It is to be determined at which pressure the volume per atom of InAgO2 (R-3m) reaches 14.437 Å³, within 0.080 Å³. This is answered by calculations with PET-OMat-S+D3(BJ) in UPET. Runs are possible at the following settings only: 0, 4, 8 and 16 GPa.

The first run is made at 0 GPa and gives 14.990 Å³. The next setting is 4 GPa, since the value so far is too high and pressure lowers the volume per atom. The run with 4 GPa returns 14.478 Å³. This is within the tolerance around the target of 14.437 Å³, and the search is ended after two runs.